The task is to bring the mean nearest-neighbour distance of Li2TaNbO6 (R-3) to 1.958 Å, within 0.002 Å, by changing the biaxial strain in the (0001) plane. Each run is a PET-MAD-S 1.6 calculation in UPET 0.3.1. The available settings are -1, 0, +1 and +2 %. Runs at any other setting are not possible.

We begin with 0 % and obtain 1.976 Å. From physics we know that stretching a crystal usually moves its atoms apart. The current value is too high, so we move to -1 %. The result is 1.957 Å. This meets the target. The search is over after two runs.